Finding the biaxial strain in the (110) plane at which KI (CsCl type) reaches a target band gap

The task is to find the biaxial strain in the (110) plane at which KI (CsCl type) has a band gap of 3.245 eV, to within 0.005 eV. Calculations with PBEsol, performed in VASP 6.6.1, provide the answer. Only the settings 0, +0.8, +1.6 and +2.4 % can be used in the calculations.

We begin at 0 % and obtain 3.285 eV.

An initial value above the target, obtained at the limit of the range, left settings on only one side to try. Next was +0.8 %: 3.248 eV. This meets the target: at +0.8 %, the value is 3.248 eV.